Control of mean nearest-neighbour distance in NbInO4 (Cmmm) by biaxial strain in the (010) plane

The task is to determine the biaxial strain in the (010) plane at which the mean nearest-neighbour distance of NbInO4 (Cmmm) reaches 2.008 Å, within 0.003 Å. This is addressed by calculations with PBEsol in VASP 6.6.1. Only the following settings can be evaluated: 0, +1.2, +2.4 and +3.6 %.

A first calculation at +1.2 % yields 2.017 Å. With the result too high, the next setting is chosen on the side indicated by physics: stretching a crystal usually moves its atoms apart. The run at 0 % returns 2.001 Å. The search ends without a setting that satisfies the tolerance. Between the adjacent settings 0 % and +1.2 % the result crosses 2.008 Å, but neither value is close enough. Of the two, 0 % comes closest with 2.001 Å. Interpolating linearly, the target would be reached at about +0.5 %.